We want the volume per atom of HfSn3O6 (P4/mmm) to come to 13.950 Å³, within 0.020 Å³, by changing the pressure. Calculations with MACE-MPA-0 in MACE show when it does. Only the settings 0, 2, 4 and 6 GPa are available for runs.

The first run, at 2 GPa, gives 13.776 Å³. The current value is too low. Since pressure lowers the volume per atom, we choose 0 GPa, and the result is 13.945 Å³. The result is within the tolerance, so no more runs are needed. The search took two runs.